For Tl2O (single layer), we look for the biaxial strain in its plane that brings the minimum direct gap to 0.87 eV, within 0.01 eV. Each run uses PBE+SOC in SIESTA 5.4.2. The runs are limited to -3, -1.5, 0, +1.5 and +3 %, and nothing in between.

We begin with 0 %, which gives 0.95 eV. We need a lower value but can't tell the direction from one run, so we check −3 %. It gives 0.78 eV.

We take a linear estimate through the last two runs: about −1.4 %. The nearest available setting, −1.5 %, gives 0.87 eV. We now hit 0.87 eV within the tolerance, which finishes the search after three runs.